**Searching among films that contain arsenic for a target minimum direct gap**

To find which of 12 films that contain arsenic reaches a minimum direct gap of 0.49 eV within 0.06 eV, the candidates are calculated one by one with r2SCAN in the unnamed plane-wave code.

The table below lists the mean nearest-neighbour distance of each candidate, taken from earlier calculations.

```
candidate	crystal structure	film	mean nearest-neighbour distance (Å)
Al5SbAs3P(11-20)	R3m	4.0 Å	2.385
La5As4P(100)	Immm	8.6 Å	2.916
GaAs(10-10)	wurtzite	7.0 Å	2.400
In3Sb2As(010)	Imm2	13.8 Å	2.710
Ga3InSb2As2(11-20)	P3m1	8.6 Å	2.518
Al4GaAsP4(11-20)	R3m	7.8 Å	2.341
Al3In3SbAs3P2(10-10)	P31m	6.2 Å	2.439
Sr2ZnAsP(110)	Cmc2_1	16.3 Å	2.654
Ga5As3P2(11-20)	R3m	7.9 Å	2.381
Al6As5P(010)	Cm	6.0 Å	2.408
Al3SbAs2(11-20)	P3m1	6.2 Å	2.476
GaInAs2(11-20)	P3m1	8.3 Å	2.496
```

Earlier results for films that contain arsenic show that those with a larger mean nearest-neighbour distance mostly have a smaller minimum direct gap. This guides the choice among the candidates.

For GaInAs2(11-20), the first candidate, the minimum direct gap comes out as 1.58 eV. Too high a result points to a larger mean nearest-neighbour distance, and In3Sb2As(010), at 2.710 Å, is calculated next, yielding 0.60 eV. Next comes La5As4P(100), chosen for its larger mean nearest-neighbour distance of 2.916 Å because the last result was too high, and it yields 0.45 eV. With this result inside the tolerance, the search among crystals ends after three runs.